Which of 11 point defects in crystals that contain tantalum has a defect formation energy of 3.472 eV, to within 0.200 eV? The defect formation energy is calculated for one candidate at a time, with r2SCAN in VASP 6.6.1. The table below lists the maximum shift of a host atom of every candidate, taken from earlier calculations.

| candidate | crystal structure | defect | max. shift of a host atom (Å) |
|---|---|---|---|
| TaMoC2 | P-6m2 | Mo vacancy, cell of 35 atoms | 0.20 |
| Ta2O5 | Pbam | O vacancy (site 1 of 3), cell of 27 atoms | 0.22 |
| TaWMo2N4 | P2/m | W-on-Mo antisite (site 1 of 2), cell of 32 atoms | 0.02 |
| ZrTa2C3 | Immm | B interstitial, cell of 31 atoms | 0.45 |
| TaSnS2 | P6_3/mmc | Ta vacancy, cell of 31 atoms | 0.12 |
| HfTa3C4 | Pm-3m | Hf-on-Ta antisite, cell of 32 atoms | 0.02 |
| TaReTe2S2 | Imm2 | S-on-Re antisite, cell of 24 atoms | 0.29 |
| Zr3Ta3Al2C4 | P-3m1 | Al vacancy, cell of 35 atoms | 0.07 |
| TaWMo2C4 | P3m1 | Mo vacancy (site 2 of 2), cell of 31 atoms | 0.13 |
| Ta2Nb4AsP5 | Cm | As-on-P antisite (site 2 of 5), cell of 36 atoms | 0.05 |
| HfTaC2 | R-3m | Ta vacancy, cell of 31 atoms | 0.07 |

Earlier results for point defects in crystals that contain tantalum show that those with a larger maximum shift of a host atom mostly have a higher defect formation energy, and we use this to guide the choice.

The first candidate is the Mo vacancy in TaMoC2, whose defect formation energy comes out at 5.654 eV. To bring the value down, we pick a crystal with a smaller maximum shift of a host atom: the Al vacancy in Zr3Ta3Al2C4, at 0.07 Å. This gives 3.529 eV. That is within the tolerance, so the search ends here after two runs.